The aim here is to find the strain along [010] under uniaxial stress at which MgSiO3 (Cmcm) has a minimum direct gap of 5.80 eV, within 0.01 eV. The minimum direct gap was calculated with r2SCAN in the unnamed plane-wave code. Only the settings -1, 0, +1 and +2 % are accessible in these calculations.

Starting at 0 %, we obtain 6.02 eV. This is too high, and a single run does not show in which direction to move, so a second run was made at -1 %. It gives 6.10 eV. The linear estimate based on the last two runs is about +2.7 %. At +2 %, the nearest setting available, the result is 5.81 eV. This is within the tolerance of the target, and the search ends here.